This search covered 11 crystals that contain aluminium and sought a formation energy of -0.84 eV/atom, within 0.02 eV/atom. Each candidate was calculated individually with r2SCAN using the unnamed plane-wave code.

Prior calculations supplied the volume per atom for the candidates, which is tabulated as follows.

| candidate | volume per atom (Å³) |
|---|---|
| AlInAsP (R3m) | 24.26 |
| Nb3Al5 (P4/mmm) | 16.26 |
| Al5InSb6 (C222) | 30.32 |
| Al3CoRhRu (Amm2) | 12.62 |
| AlGa2AsP2 (P3m1) | 21.16 |
| Zr3Al (Pm-3n) | 21.29 |
| Sc2Al3Ga (R-3m) | 17.69 |
| AlGaIn4N6 (Cm) | 13.87 |
| AlIn3Sb3N (P3m1) | 28.48 |
| Al2CuAsS2 (I-4m2) | 19.79 |
| YAlGaInO6 (R3) | 10.66 |

The selection relied on a trend observed earlier for crystals that contain aluminium: where the volume per atom was larger, the formation energy was mostly higher as well.

1. The search started with AlGa2AsP2 and obtained -0.57 eV/atom.
2. As the result was too high, Al2CuAsS2 followed, with a smaller volume per atom of 19.79 Å³. It gave -0.83 eV/atom.

The search among crystals ended here, as this candidate matched the target within the tolerance.